# HgTe (wurtzite): thickness of a film with (11-20) faces needed for a given ionisation energy

HgTe (wurtzite), ionisation energy. Want 4.949 eV, within 0.010 eV. Will scan thickness of a film with (11-20) faces. PBEsol calculations in Quantum ESPRESSO. We can compute at 4.6, 6.9, 9.2 and 11.5 Å and at no other settings.

Started at 4.6 Å. Result: 5.170 eV. The first run used the setting at one end of the range. Its value was too high. Only settings on one side are left, so 6.9 Å is next. It gives 5.145 eV. Right direction, not far enough. Next: 11.5 Å. It gives 4.954 eV. That is within the tolerance. We stop here.